# Reaching a target formation energy in NiPdIr2Si4 (Pm) by varying the share of Si replaced by Ge

Goal: a formation energy of -0.5816 eV/atom for NiPdIr2Si4 (Pm), within 0.0100 eV/atom, by choosing the share of Si replaced by Ge. Method: PBEsol, run in GPAW 26.7.0. Only the settings 0, 25, 50, 75 and 100 % are open to us.

The search starts at 75 %, which gives -0.4755 eV/atom.

The value lies above the target. One point does not fix the direction. So we try 50 % next, which gives -0.4956 eV/atom.

We moved in the right direction, but too little. The next setting, 25 %, goes further. The result is -0.5810 eV/atom.

This falls within the tolerance. No further runs are needed.